In this exercise we search among 10 crystals of two elements for one whose density of states near the Fermi level is 0.534 states/eV per atom within 0.020 states/eV per atom. Each candidate is calculated in turn with LDA+SOC in GPAW 26.7.0. The calculations were done on structures relaxed beforehand with a separate method, PBEsol. We begin with the mean atomic mass, already known for each candidate and collected in the table.

```
candidate    structure  mean atomic mass (u)
Be3Ga            P-6m2                 24.19
PtGe             P-6m2                133.86
WN             WC type                 98.92
MgBe3            P-6m2                 12.84
HfZn2      cubic Laves                103.08
AuC6            P6/mmm                 38.43
TiC          rock salt                 29.94
AgC6            P6/mmm                 25.71
Be3Al            P-6m2                 13.50
HfMo2      cubic Laves                123.46
```

Earlier results for crystals of two elements show that those with a higher mean atomic mass mostly have a higher density of states near the Fermi level, and we use this to guide the choice among the candidates.

1. First we calculate TiC and obtain a density of states near the Fermi level of 0.149 states/eV per atom.
2. That falls short, so we pick a candidate with a higher mean atomic mass, namely HfZn2 (103.08 u), which yields 1.120 states/eV per atom.
3. We are above the target and therefore move to a lower mean atomic mass. For AuC6, at 38.43 u, we find 0.207 states/eV per atom.
4. Since the result is too low, we choose WN, whose mean atomic mass of 98.92 u is higher. The calculation gives 0.523 states/eV per atom.

We have therefore found the crystal we were looking for, after four runs in total.